**Selecting one of the crystals that contain phosphorus by its shear modulus**

Calculations with MACE-MPA-0 in MACE search 11 crystals that contain phosphorus for a shear modulus of 8.4 GPa, within 1.0 GPa. One candidate is calculated at a time.

Earlier calculations give the mean nearest-neighbour distance of each candidate. The table below lists them.

| candidate | structure | mean nearest-neighbour distance (Å) |
|---|---|---|
| Hg3Sb2P4 | P-43m | 2.67 |
| AlGa3Bi3P | Pmm2 | 2.64 |
| TaReMo2P4 | Pmm2 | 2.43 |
| Ba3PN | Pm-3m | 2.92 |
| AlGa2InSb3P | Pm | 2.56 |
| Al3CuP2S2 | P-4m2 | 2.34 |
| In7As6P | R3m | 2.66 |
| Zn3AsP | Pmm2 | 2.50 |
| Al4AsP3 | P-43m | 2.39 |
| Si3P2N2 | Pm | 1.93 |
| Ga5Sb2As2P | Cm | 2.49 |

For crystals that contain phosphorus, earlier results link a larger mean nearest-neighbour distance with a lower shear modulus in most cases. The choice of the next candidate followed this rule.

AlGa2InSb3P is calculated first. Its shear modulus comes out as 23.9 GPa.

This lies above the target. A larger mean nearest-neighbour distance is needed. Hg3Sb2P4 has 2.67 Å and gives 9.1 GPa.

This crystal is the one sought. The search needed two runs in total.